At what pressure does the mean nearest-neighbour distance of CoSb6Te2 (P-62m) reach 2.8657 Å, to within 0.0020 Å? We answer this with calculations using LDA in VASP 6.6.1. Only the settings 0, 1, 2, 3 and 4 GPa are open to calculation, and no values in between can be tried.

Starting at 0 GPa, we find 2.8736 Å.

So far the value is too high. Physics gives a clear hint here: pressure usually brings the atoms closer together. Following that hint, we move to 1 GPa and obtain 2.8655 Å. We have our answer: 1 GPa, giving 2.8655 Å. It took two runs to get there.